**Setting the volume per atom of GdScO3 (P-3m1) through the share of Gd replaced by In**

For GdScO3 (P-3m1), we look for the share of Gd replaced by In giving a volume per atom of 12.261 Å³, accepting results within 0.030 Å³. The calculations use PBE in the unnamed plane-wave code. Calculations can be carried out only at 0, 25, 50, 75 and 100 %, so any answer is restricted to these settings.

At 25 %, the initial run yields 12.628 Å³.

Too high. A single run cannot indicate the direction of change, so we try 50 % next, which gives 12.429 Å³.

A linear estimate from the last two results puts the target at roughly 71 %, so the next run is at 75 %. It gives 12.269 Å³.

With this value inside the tolerance, the workflow finishes.

Each run discussed in this section appears in the table below, listed in the order in which it was made.

```
share replaced (%),volume per atom (Å³)
25,12.628
50,12.429
75,12.269
```